Search for a given electron affinity among films that contain tellurium

Among 11 films that contain tellurium, one with an electron affinity of 1.13 eV, within 0.10 eV, was sought. Candidates were calculated one after another with PBE, using SIESTA 5.4.2.

Earlier calculations had given the mean nearest-neighbour distance for each candidate, listed in the table below.

```
candidate	crystal structure	film	mean nearest-neighbour distance (Å)
Na6SiTe(11-20)	P-6m2	10.6 Å	3.020
Na2Li4Te3(110)	–	8 Å, Li at the surface	3.024
InTe(100)	I4/mcm	12.9 Å	3.043
Hf3Sn3Te2S10(110)	–	8 Å, Te at the surface	2.515
MgSnTeC(11-20)	–	8 Å, Te at the surface	2.319
Pb2TeS(110)	P4/mmm	6.3 Å	2.905
NaBiTe2(11-20)	R-3m	4.5 Å	2.967
MgTe(10-10)	wurtzite	4.0 Å	2.774
Ga2Te5(100)	I4/m	11.8 Å	2.717
K4Na2Te3(110)	–	8 Å, K at the surface	3.226
ZnTe(110)	zinc blende	15.3 Å	2.681
```

In earlier results for films that contain tellurium, those with a larger mean nearest-neighbour distance tended to have a smaller electron affinity. Candidates were chosen with this in mind. InTe(100) was calculated first. Its electron affinity was 4.40 eV. The result was too high, so a crystal with a larger mean nearest-neighbour distance was taken next: K4Na2Te3(110), whose mean nearest-neighbour distance is 3.226 Å. It gave 1.09 eV. With this result the crystal sought was found, and no further candidates were calculated.